For KTaO3 (cubic perovskite), we ask which biaxial strain in the (111) plane gives a band gap of 1.948 eV, with a tolerance of 0.010 eV, and answer it with PBE runs in CP2K 2026.2. Runs can be performed at 0, +0.8, +1.6 and +2.4 %, but not at any intermediate setting.

Starting at 0 %, we obtain 2.137 eV.

The first run used an end setting of the range and gave a value that is too high, so only settings on one side remain. We therefore continue with +0.8 %, which gives 2.077 eV.

Drawing a straight line through the latest two points puts the target near +2.52 %. At +2.4 %, the closest setting, the result is 1.946 eV.

That result meets the target of 1.948 eV within the tolerance, and we stop after three runs.